Out of 10 crystals of space group P6_3/mmc, the aim was to find one with a maximum zone-centre phonon frequency without LO shift of 105 cm⁻¹, allowing 20 cm⁻¹. Candidates were calculated one after another with MACE-MPA-0 in MACE.

Each candidate's mean nearest-neighbour distance had been calculated earlier. The values were as follows.

| candidate | mean nearest-neighbour distance (Å) |
|---|---|
| GaInO3 | 2.0163 |
| ZnMoN2 | 2.1582 |
| SrVS3 | 2.5499 |
| ZrMoN2 | 2.2113 |
| LiNbO2 | 2.1684 |
| Rb3As | 3.5560 |
| KBa3Ru2O9 | 2.1686 |
| Li3Bi | 2.7569 |
| Li2SiPb | 2.8650 |
| RbMgBO3 | 1.7638 |

Earlier data on crystals of space group P6_3/mmc showed a larger mean nearest-neighbour distance mostly paired with a lower maximum zone-centre phonon frequency without LO shift. The next candidate was chosen with this in mind.

Starting with ZrMoN2, we found a maximum zone-centre phonon frequency without LO shift of 511 cm⁻¹. Being too high, the result led to the choice of Li3Bi, a crystal with a larger mean nearest-neighbour distance of 2.7569 Å, which yielded 368 cm⁻¹. Since the last result was too high, a candidate with a larger mean nearest-neighbour distance was taken. For Rb3As (3.5560 Å), 98 cm⁻¹ was obtained. The result was within the tolerance of the target, which identified this crystal as the one sought.